### Biaxial strain in the (010) plane and the mean nearest-neighbour distance of MgZnO2 (Cm)

The task is to find the biaxial strain in the (010) plane that brings the mean nearest-neighbour distance of MgZnO2 (Cm) to 1.982 Å. A deviation of up to 0.001 Å is accepted. We use PBEsol in VASP 6.6.1. Only the settings -1, 0, +1 and +2 % are available for runs.

The search begins at 0 %, with a result of 1.970 Å.

The value so far is too low. It is known that stretching a crystal usually moves its atoms apart. The next run therefore used +2 % and gave 1.982 Å. The result lies within the tolerance. No further runs are needed.